The question here is which of 12 crystals of space group I-4 reaches a mean nearest-neighbour distance of 1.70 Å, within 0.03 Å. Candidates are calculated one after the other with TPSS, using VASP. The table below lists the mean atomic mass of each candidate, which was known before the search began.

| candidate | mean atomic mass (u) |
|---|---|
| BeSO4 | 17.5 |
| BeCdSnPbAs4 | 93.4 |
| Al5SbP4 | 38.1 |
| MgSO4 | 20.1 |
| InPS4 | 45.7 |
| Al5AsP4 | 33.4 |
| ZnSO4 | 26.9 |
| AlAsO4 | 27.7 |
| BiAsO4 | 58.0 |
| ScPS4 | 34.0 |
| Al5BiP4 | 46.8 |
| AlPS4 | 31.0 |

Within crystals of space group I-4, previous results show a link between the two properties: a higher mean atomic mass mostly means a larger mean nearest-neighbour distance. The next candidate is chosen with this in mind.

For the first candidate, Al5AsP4, the calculation gives 2.39 Å. That is above the target. The next candidate therefore has a lower mean atomic mass: BeSO4, at 17.5 u, which gives 1.51 Å. A linear estimate from the last two results places the target near a mean atomic mass of 20.9 u. The closest remaining candidate is MgSO4, at 20.1 u. It gives 1.56 Å. The last result is too low, so a crystal with a higher mean atomic mass is next: ZnSO4, whose mean atomic mass is 26.9 u. It gives 1.57 Å. That is below the target. The next candidate therefore has a higher mean atomic mass: AlPS4, at 31.0 u, which gives 2.10 Å. To bring the result down, the search picks a crystal with a lower mean atomic mass: AlAsO4 (27.7 u). It gives 1.71 Å. This crystal meets the target of 1.70 Å, which ends the search.